# Finding the biaxial strain in the (11-20) plane that gives BP (wurtzite) a chosen density

Using PBEsol in Quantum ESPRESSO, we search for the biaxial strain in the (11-20) plane at which the density of BP (wurtzite) comes to 2.963 g/cm³, allowing a deviation of 0.006 g/cm³. Our calculations admit no settings other than 0, +0.8, +1.6 and +2.4 %.

We start the search at 0 %, which gives 3.005 g/cm³. So far the value is too high. Given that stretching a crystal usually lowers its density, the search turns to +1.6 %, where the calculation yields 2.920 g/cm³. A straight line through the two latest runs meets the target near +0.79 %. The closest setting on offer is +0.8 %. It returns 2.962 g/cm³. With this value inside the tolerance, the search stops. It takes three runs in all.